# Matching a desired transverse speed of sound within crystals of space group P2/m

Among 14 crystals of space group P2/m, we look for one with a transverse speed of sound of 3.445 km/s within 0.100 km/s. The transverse speed of sound is calculated for one candidate at a time with PBE in VASP. For each candidate, the mean nearest-neighbour distance has been calculated before. These values are summarised in the table that follows.

| candidate | mean nearest-neighbour distance (Å) |
|---|---|
| Sc2AlInN4 | 2.196 |
| YScAlInN4 | 2.214 |
| InCu2BiO4 | 1.952 |
| HfSi3O8 | 1.832 |
| Ti4Si3Ge | 2.620 |
| Ca4SnPbO8 | 2.217 |
| TaW3 | 2.774 |
| Y2ScAlN4 | 2.265 |
| Al2CuAg | 2.701 |
| LaSc2AlN4 | 2.204 |
| ScAlIn2N4 | 2.206 |
| ZrSi3O8 | 1.835 |
| HfWMo2N4 | 2.193 |
| Ba4SnPbO8 | 2.324 |

Earlier results are available for crystals of space group P2/m. They show that the transverse speed of sound mostly falls as the mean nearest-neighbour distance rises, so a larger mean nearest-neighbour distance points to a lower transverse speed of sound. This guides the selection.

Starting with Y2ScAlN4, the result is 4.558 km/s. This result is too high, so the next candidate should have a larger mean nearest-neighbour distance. It is Ti4Si3Ge, with a mean nearest-neighbour distance of 2.620 Å, and gives 3.420 km/s. This crystal meets the target within the tolerance. The search is complete.